**A wanted density for Hf5CuSn3 (P6_3/mcm): finding the right pressure**

A value of the pressure is looked for at which the density of Hf5CuSn3 (P6_3/mcm) lies within 0.040 g/cm³ of 12.456 g/cm³. The calculations are done in SevenNet 0.13.0 with SevenNet-l3i5. For this question, the settings at which runs can be carried out are 0, 2, 4 and 8 GPa, and no others.

First, the calculation is run at 2 GPa, giving 11.912 g/cm³. A value that is too low has been obtained. As pressure raises the density, the next run is made at 8 GPa. This run yields 12.447 g/cm³. The target is therefore met within the tolerance, and the search ends here after two runs.